Calculations with optB88-vdW in CP2K 2026.2 are used to determine the thickness of a film with (11-20) faces at which ZnSiN2 (P3m1) has an ionisation energy of 5.32 eV, within 0.02 eV. Runs can be carried out at 4.6, 6.1, 7.6 and 9.1 Å, and at no other settings.

The first run, at 4.6 Å, gives 5.80 eV.
Because the opening run at the extreme end of the range already produced a value above the target, the search could move in one direction only. At 6.1 Å the result was 5.61 eV.
Further along in the same direction, at 7.6 Å, the calculation gives 5.43 eV, as the previous step was too short.
Although the last step went the right way, it fell short, so the next run is made further on at 9.1 Å. It yields 5.33 eV.
The result is close enough to the target value of 5.32 eV, so the search ends after four runs.